Target: a minimum direct gap of 0.49 eV for GeSnO4 (Cmmm), to within 0.01 eV, by varying the strain along [100] under uniaxial stress. Calculations were done with WC in Quantum ESPRESSO. The geometries used here come from an earlier relaxation with PBE. Calculations can only be run at the following settings: 0, +0.5, +1 and +1.5 %.

A first calculation at +1.5 % yields 0.44 eV.

The opening run used the end setting and fell short. Only one side of the range is left to try, so the next run uses +0.5 %, giving 0.49 eV. That meets the tolerance, and the search finishes after two runs.